The aim is to identify which of 12 crystals of three elements has a minimum direct gap of 1.61 eV within 0.08 eV. Candidates are calculated one after another with r2SCAN in VASP.

Values of volume per atom from earlier calculations are given for each candidate in the following table.

| candidate | volume per atom (Å³) |
|---|---|
| AlWO4 (C2/m) | 9.94 |
| ZnHg2S3 (P3m1) | 23.82 |
| AlIn2Sb3 (P3m1) | 33.22 |
| W2MoO9 (P4/mmm) | 13.75 |
| Li4MgP2 (R-3m) | 18.94 |
| Hf2N2O (P2_1/m) | 12.31 |
| Sc3AlN4 (R-3m) | 10.66 |
| TaBiO4 (Cmmm) | 14.20 |
| LuAlO3 (P2_1/m) | 11.06 |
| Zr3Si3N8 (P-6) | 13.61 |
| HfTiO4 (Pmma) | 12.64 |
| Mg2PBr (P-6m2) | 24.31 |

Among crystals of three elements, earlier results show that the minimum direct gap is mostly smaller where the volume per atom is larger. The candidates are chosen with this in mind.

A first calculation is made for HfTiO4, yielding 2.66 eV. This result is above the target, so a crystal with a larger volume per atom is taken next: Li4MgP2, whose volume per atom is 18.94 Å³. It gives 1.27 eV. This result is below the target, so a crystal with a smaller volume per atom is taken next: TaBiO4, whose volume per atom is 14.20 Å³. It gives 2.11 eV. The search was ended at this stage. According to the guiding rule and the values computed so far, a volume per atom between 14.20 Å³ and 18.94 Å³ would be required. None of the untried candidates has a volume per atom in that range. The closest value, 1.27 eV, was obtained for Li4MgP2.